# Dependence of the minimum direct gap of PtS (P4_2/mmc) on the pressure

Calculations with G0W0@PBE, performed in ABINIT, are used to find the pressure at which PtS (P4_2/mmc) has a minimum direct gap of 0.907 eV, allowing a deviation of 0.030 eV. Before these calculations, the structures had been relaxed with r2SCAN. Calculations are available only at the settings 0, 4, 8 and 16 GPa.

At 0 GPa, the first calculation yields 1.215 eV. First run: extreme setting, value too high. Only the settings on one side remain, so 4 GPa comes next. Result: 1.063 eV. A linear estimate from the last two results places the target near 8.1 GPa. The closest setting that can be used is 8 GPa, and it yields 0.921 eV. That result is within the tolerance, and the search is complete after three runs.